**Finding the strain along [001] under uniaxial stress that gives TaNbO5 (Pm) its wanted uniaxial stress**

For TaNbO5 (Pm), we search for the strain along [001] under uniaxial stress that brings the uniaxial stress to 1.29 GPa, within 0.10 GPa. Each run uses LDA in VASP. Only the settings -2, -1, +1 and +2 % are available for a run, and the search stays within them.

At -2 %, the first calculation yields -1.99 GPa. So far the value is too low. We know that more stretching needs more tensile stress. This points to +1 % as the next setting, and it yields 1.28 GPa. This lies within the tolerance, so the search stops after two runs.